The question addressed here is the pressure needed for the volume per atom of TiSiC2 (Cm) to reach 11.657 Å³ within 0.020 Å³. It is answered by PBE calculations run in the unnamed code. Calculations are available only at 0, 2, 4 and 6 GPa.

The first run, at 0 GPa, gives 11.832 Å³. It is known that pressure lowers the volume per atom. Given a result that is too high, the search continued with 2 GPa, which gave 11.704 Å³.

This moved toward the target without reaching it. Continuing in the same direction to 4 GPa gives 11.582 Å³. No available setting meets the tolerance. The results for 2 GPa and 4 GPa, which are neighbours, bracket the target of 11.657 Å³ without reaching it. Of the two, 2 GPa comes closest at 11.704 Å³. Linear interpolation places the target at about 2.8 GPa.

The table below lists all runs described above in the order in which they were carried out.

```
pressure (GPa)  volume per atom (Å³)
0                             11.832
2                             11.704
4                             11.582
```